# Share of C replaced by B as a control on the lattice parameter b of Ta3NbC2 (P2/m)

The study seeks the share of C replaced by B at which Ta3NbC2 (P2/m) has a lattice parameter b of 3.1286 Å, within 0.0010 Å. We run r2SCAN in VASP to find it. Runs are available at 0, 6.25, 12.5 and 25 % and at no other setting.

At 25 %, the first calculation yields 3.1311 Å. The opening run at the edge of the range returns a value above the target. That leaves settings on one side only, and 6.25 % comes next, with a result of 3.1207 Å.

With the target between the values at 6.25 % and 25 %, we try 12.5 %, between the two, and get 3.1246 Å. Settings 12.5 % and 25 % are neighbours, and their results enclose the target of 3.1286 Å. Neither result lies within the tolerance, so the search stops without a match. The nearest result belongs to 25 % (3.1311 Å), and a straight line between the two reaches 3.1286 Å at roughly 20.2 %.